The aim is to find, among 13 crystals that contain phosphorus, one with a mean nearest-neighbour distance of 2.395 Å, within 0.030 Å. Candidates are calculated one by one with AM05 in VASP. For every candidate the mean atomic mass is known in advance:

```
candidate     structure  mean atomic mass (u)
Li2LaYCu4P4       P-3m1                  51.6
AlGaInP3           P3m1                  50.7
NbP              I4_1md                  61.9
Al10Sb3As2P5         Pm                  47.0
Al5SbAsP3            Pm                  42.5
In2AsP             P3m1                  83.9
CaPbPBr            Pmm2                  89.5
B3PN2             I-4m2                  15.2
GaP           rock salt                  50.3
GaBP2             P-4m2                  35.6
SrSiP                R3                  48.9
SrPbP             P-6m2                 108.6
Zn3P2             Pn-3m                  51.6
```

Earlier results for crystals that contain phosphorus suggest that a higher mean atomic mass usually comes with a larger mean nearest-neighbour distance. The search uses this.

1. Al10Sb3As2P5 comes first. Its mean nearest-neighbour distance is 2.429 Å.
2. Above the target. GaBP2 has a lower mean atomic mass, 35.6 u, and gives 2.103 Å.
3. Since the value is too low, Al5SbAsP3 is tried next for its higher mean atomic mass of 42.5 u. It gives 2.408 Å.

A match. Search finished after three runs.